### Locating the thickness of a film with (110) faces at which IrRuSiGe (P4mm) attains a prescribed surface energy

This section follows a search for the thickness of a film with (110) faces that gives IrRuSiGe (P4mm) a surface energy of 1.459 J/m², within 0.020 J/m², the surface energy being calculated with PBEsol in PySCF. At our disposal are runs at the settings 4.1, 6.2, 8.2 and 10.3 Å and at no others, and it is within this set that the answer has to be found.

A first calculation at 10.3 Å yields 1.406 J/m². Since the first run used a boundary setting and fell short of the target, there was no choice about the direction in which to proceed. The following run, with 6.2 Å, gave 1.551 J/m². The target thus lies between the results at 6.2 Å and 10.3 Å, so the next run is made at 8.2 Å, between the two. It gives 1.450 J/m². This lies within the tolerance, and the search ends here.

All of these calculations are gathered in the table that follows, in the order in which they were performed.

<table>
<tr><th>thickness (Å)</th><th>surface energy (J/m²)</th></tr>
<tr><td>10.3</td><td>1.406</td></tr>
<tr><td>6.2</td><td>1.551</td></tr>
<tr><td>8.2</td><td>1.450</td></tr>
</table>